Films with (010) faces: search for a crystal with the required ionisation energy

Calculations with PBE in VASP 6.6.1 were run one candidate at a time to find which of 12 films with (010) faces gives an ionisation energy of 5.95 eV within 0.10 eV.

From earlier calculations, the band gap was available for every candidate:

\begin{tabular}{lrrr}
\hline
candidate & crystal structure & film & band gap (eV) \\
\hline
Al2Ga2InAs5(010) & Cm & 6.2 Å & 0.414 \\
CdSb(010) & Pbca & 8.4 Å & 0.609 \\
NbAlO4(010) & Cmmm & 9.9 Å & 1.449 \\
Ba2LaNbO6(010) & C2/m & 12.3 Å & 2.487 \\
Ga4SbAs2P(010) & Cm & 8.2 Å & 1.029 \\
AlGaIn2As4(010) & Cm & 4.2 Å & 1.665 \\
HfTiS4(010) & Pc & 17.9 Å & 0.494 \\
Al2GaSbAs2(010) & – & 12 Å, Sb at the surface & 0.581 \\
Sc4AlInN6(010) & Cmmm & 13.4 Å & 0.402 \\
Sc2BiN3(010) & Immm & 7.2 Å & 0.494 \\
Al4As3F3(010) & Cm & 4.0 Å & 2.362 \\
SiGeO4(010) & Cmmm & 12.4 Å & 2.171 \\
\hline
\end{tabular}

The choice was guided by earlier results for films with (010) faces, among which a larger band gap mostly went with a higher ionisation energy.

The initial candidate, Sc4AlInN6(010), yielded an ionisation energy of 3.80 eV. The value was below the target. AlGaIn2As4(010) followed, with a larger band gap of 1.665 eV, and yielded 5.25 eV. By linear estimate, the target corresponded to a band gap of about 2.275 eV. Al4As3F3(010) was the closest remaining match at 2.362 eV and gave 5.91 eV. This crystal matched the requirement, and the search ended after three runs.